**Tuning the mean nearest-neighbour distance of ScAl8Co4 (I4/mmm) by biaxial strain in the (110) plane**

To find the biaxial strain in the (110) plane at which the mean nearest-neighbour distance of ScAl8Co4 (I4/mmm) comes to 2.5050 Å within 0.0010 Å, we ran PET-OMat-S calculations in UPET 0.3.1. Calculations could be set up at -1.6, -0.8, 0, +0.8 and +1.6 % and at no other settings.

A first run was made at 0 % and gave 2.5278 Å. Because stretching a crystal usually moves its atoms apart and the last result was too high, the next setting followed directly: -0.8 %. Its run gave 2.5164 Å. From a linear estimate through the last two runs, the target lay at about -1.60 %. We ran the nearest available setting, -1.6 %, and got 2.5053 Å. The value was within the tolerance, so we stopped after three runs.